We seek, among 12 films that contain aluminium, one whose band gap is 4.04 eV within 0.20 eV, calculating the band gap of one candidate at a time with r2SCAN in the unnamed code. Mean nearest-neighbour distance of the candidates, from earlier calculations:

| candidate | crystal structure | film | mean nearest-neighbour distance (Å) |
|---|---|---|---|
| AlNi(11-20) | R-3m | 5.5 Å | 2.410 |
| Al3Ga3Sb2As4(010) | Cm | 12.5 Å | 2.483 |
| Al2In2P3N(11-20) | P3m1 | 7.7 Å | 2.249 |
| Li3AlGa2Se3S3(010) | Cm | 16.5 Å | 2.410 |
| Al2NiCu(110) | P4/mmm | 8.2 Å | 2.460 |
| Al2CoNi(110) | P4/mmm | 7.9 Å | 2.417 |
| Cs3AlF6(110) | Fm-3m | 9.8 Å | 2.161 |
| ScAlMgO4(11-20) | R3m | 4.9 Å | 1.891 |
| Al2CS(11-20) | R3m | 8.7 Å | 1.998 |
| Al2NiRu(110) | P4/mmm | 10.5 Å | 2.490 |
| Sr5Al3Ga2Ge5(11-20) | – | 11 Å, Ga at the surface | 2.767 |
| Al2GaP3(11-20) | P3m1 | 7.7 Å | 2.330 |

Earlier results for films that contain aluminium show that those with a larger mean nearest-neighbour distance mostly have a smaller band gap. This guides the choice among the candidates.

1. For Li3AlGa2Se3S3(010), the first candidate, the band gap is 1.50 eV.
2. Too low, so a crystal with a smaller mean nearest-neighbour distance is next: Al2CS(11-20), with mean nearest-neighbour distance 1.998 Å. It gives 0.89 eV.
3. Against the rule of thumb, Al2CS(11-20) moved the result away from the target. Mean nearest-neighbour distance alone does not decide, and the search goes on. Since the last result is too low, the next candidate has a smaller mean nearest-neighbour distance: ScAlMgO4(11-20), at 1.891 Å, giving 3.98 eV.

This crystal is the one sought, and the search ends.